# Finding a crystal with a target band gap among crystals that contain indium

Among 10 crystals that contain indium, find one with a band gap of 2.513 eV (tolerance 0.100 eV). Calculations: WC in FLEUR MaX-R8.1, one candidate per run. The crystal structures used here were relaxed with PBE first.

Candidates and their known mean atomic mass:

```
candidate   structure  mean atomic mass (u)
ScAlIn2O6          R3                  39.8
ScAl2InO6       P-3m1                  31.0
In2BrCl        P4/mmm                  86.2
ScAlIn2N4        P2/m                  44.7
Nb2InAsS4       P-3m1                  63.0
AlIn3O6            R3                  46.7
GaInAs2           R3m                  83.6
In2NiCu2Au      P-6m2                 102.1
In2NiSn          P3m1                 101.8
Li2InPb       Heusler                  84.0
```

The choice uses a trend from earlier results for crystals that contain indium: where the mean atomic mass is higher, the band gap is mostly smaller. First up: In2BrCl, giving 1.022 eV. Too low. A lower mean atomic mass should help, so the next candidate is AlIn3O6, with a mean atomic mass of 46.7 u. It gives 1.482 eV. Fell short. Next, ScAl2InO6, whose mean atomic mass is lower at 31.0 u, gives 2.702 eV. By a linear estimate the target needs a mean atomic mass of about 33.4 u. I ran ScAlIn2O6 (39.8 u), the nearest remaining, and got 2.463 eV. That is the one, so no further candidates need to be checked.